Finding the pressure at which CsPbBr3 (cubic perovskite) reaches a target minimum direct gap

The task is to find the pressure at which CsPbBr3 (cubic perovskite) has a minimum direct gap of 1.986 eV, to within 0.020 eV. Each run uses HSE06 in PySCF. The crystal structures had been relaxed with PBE before these calculations. Runs can only be done at 0, 0.5, 1 and 2 GPa. Nothing in between is available.

At 0 GPa, the first calculation yields 2.338 eV. With the first run at an extreme setting giving too high a value, there was only one way to go, and 1 GPa was run next, giving 2.151 eV. From a linear estimate through the last two points, the target lies near 1.88 GPa. The closest available setting, 2 GPa, yields 1.977 eV. That is close enough to the target of 1.986 eV, so the search stops here after three runs.

Each run described in this section is given in the table, ordered by when it was made.

\begin{tabular}{lr}
\hline
pressure (GPa) & minimum direct gap (eV) \\
\hline
0 & 2.338 \\
1 & 2.151 \\
2 & 1.977 \\
\hline
\end{tabular}